**Worked exercise: searching crystals of 5 elements for a given longitudinal speed of sound**

Exercise: search 11 crystals of 5 elements for a longitudinal speed of sound of 4.65 km/s. The tolerance is 0.10 km/s. We calculate one candidate at a time with PET-OMat-S in UPET.

The table below gives the known mean atomic mass of every candidate.

| candidate | structure | mean atomic mass (u) |
|---|---|---|
| Hf4TiCrC2N4 | Amm2 | 74.49 |
| HfNbVMoO8 | P2 | 45.52 |
| In8CdHgSb8Se2 | Cm | 118.18 |
| ScAl3GaInN6 | Cm | 32.87 |
| CsKNaAlH6 | F-43m | 22.80 |
| Al3GaIn2Sb5As | Cm | 88.67 |
| Ba4Y2ScAlSe10 | Cm | 88.27 |
| MgZnCd2TeS3 | P1 | 67.29 |
| MgMn6AlGa2As3 | P-6m2 | 57.32 |
| Ni2PtIrSi2Ge2 | Pm | 88.26 |
| SnPb3TeSe2S | Pmmm | 132.24 |

Earlier results give us a guide for crystals of 5 elements. In them, the mean atomic mass and the longitudinal speed of sound mostly move in opposite directions. So a higher mean atomic mass points to a lower longitudinal speed of sound. The first candidate is Ba4Y2ScAlSe10. Its longitudinal speed of sound comes out as 3.24 km/s. The result falls short of the target. The next candidate should have a lower mean atomic mass. We take MgMn6AlGa2As3, whose mean atomic mass is 57.32 u, and obtain 5.62 km/s. From the last two points, a straight line predicts a mean atomic mass of roughly 69.93 u. The nearest remaining crystal is MgZnCd2TeS3, with 67.29 u. It yields 4.21 km/s. Consider the range that the search rule and the earlier results allow. The wanted mean atomic mass lies between 57.32 u and 67.29 u. We check the untried candidates against this range. None of them falls inside it. The best result remains 4.21 km/s, obtained for MgZnCd2TeS3.